The question is at which biaxial strain in the (0001) plane the volume per atom of Al3As2P (P3m1) reaches 22.619 Å³, within 0.020 Å³. It is answered by SevenNet-l3i5 calculations in SevenNet 0.13.0. The runs are restricted to 0, +0.5, +1 and +1.5 %.

The search is started at +1 %, where 22.789 Å³ results. Because stretching a crystal usually gives it more volume, a value that is too high indicates on which side the next setting should lie. The setting +0.5 % was taken and yielded 22.631 Å³. The target of 22.619 Å³ is reached within the tolerance. No further settings were tried.